Calculations with PBEsol in Elk serve to determine the strain along [001] under uniaxial stress at which AlRu (CsCl type) reaches a Fermi velocity of 5.706 ×10⁵ m/s, within 0.005 ×10⁵ m/s. The accessible settings are limited to -1.6, -0.8, 0, +0.8 and +1.6 %, and no intermediate values can be run.

Starting at 0 %, the result is 5.671 ×10⁵ m/s. A second run at −1.6 % is needed, as the value is too low and one point does not show the direction. It gives 5.705 ×10⁵ m/s. This meets the target of 5.706 ×10⁵ m/s within the tolerance, and no further runs are needed after two runs.